The task is to find, among 15 crystals of space group R-3m, one with an elastic constant C13 of 92.9 GPa, to within 3.0 GPa. Each candidate is calculated separately with LDA in VASP 6.6.1.

The following table collects the mean nearest-neighbour distance of the candidates from earlier calculations.

```
candidate,mean nearest-neighbour distance (Å)
Y3InN4,2.3767
LiAlTe2,2.8155
LiBiF4,2.1497
NaPF4,2.0502
NaAsF4,2.1270
Si3Ge,2.3561
Y3GaN4,2.3193
NaRhO2,2.1140
Y3AlN4,2.3036
SiGe,2.3602
ScInN2,2.2455
Pb2SeS,2.9564
NaCoO2,1.9981
Ca2PI,2.9121
Cs2ICl,3.4781
```

Earlier data on crystals of space group R-3m show a tendency that helps here. Those with a larger mean nearest-neighbour distance mostly have a lower elastic constant C13, and the next candidate is chosen accordingly.

First calculated is SiGe, and the result is 37.0 GPa.

That is too low, so the next candidate has a smaller mean nearest-neighbour distance: NaPF4, with 2.0502 Å. It gives 55.4 GPa.

The value is too low. A smaller mean nearest-neighbour distance should help, so NaCoO2 (1.9981 Å) is next. Its result is 91.8 GPa.

The search ends with this crystal, after three runs.